## Picking a crystal by Young's modulus among crystals that contain lithium

I wanted one of 9 crystals that contain lithium with a Young's modulus of 14 GPa, within 3 GPa. The candidates were calculated one by one with SevenNet-0+D3(BJ) in SevenNet 0.13.0. For each candidate, the formation energy is already available from earlier calculations:

```
candidate   structure  formation energy (eV/atom)
Li3Cl2F        I4/mmm                     -2.2574
LiTa2AuO6          R3                     -2.2292
Li3PSe4         I-42m                     -0.7644
LiAgAu2I8         P-1                     -0.5797
BaLiGaF6        P-31c                     -3.1851
Li2SnO3        Cmc2_1                     -1.8945
Li8Ge2SO7          Pm                     -1.9436
Li2GePbTe4        I-4                     -0.4250
KLiTa2O6         Pmm2                     -2.7335
```

For crystals that contain lithium, earlier results suggest that those with a higher formation energy mostly have a lower Young's modulus. That helps narrow down which candidate to try. I started with Li2GePbTe4, which gives 8 GPa. That's below the target. Next is LiAgAu2I8, whose formation energy is lower at -0.5797 eV/atom, and it gives 13 GPa. This crystal fits 14 GPa, which means the search is over after two runs.